The question for MnCoRhGe (F-43m) is at which strain along [111] under uniaxial stress its volume per atom reaches 12.45 Å³, within 0.01 Å³. We answer it with PBEsol calculations in VASP. We can run the calculations at -2, -1, 0, +1 and +2 % and at no other settings.

The first run, at +2 %, gives 12.61 Å³. So far the result is too high. We know that stretching a crystal usually gives it more volume, so that points to 0 % as the next setting. It gives 12.50 Å³. The straight line through the two most recent runs hits the target around -0.9 %. At -1 %, the nearest available setting, we get 12.45 Å³. Close enough to the target of 12.45 Å³, so we are done after three runs.

The table below lists every run from this memo in the order it was carried out.

| strain (%) | volume per atom (Å³) |
|---|---|
| 2 | 12.61 |
| 0 | 12.50 |
| -1 | 12.45 |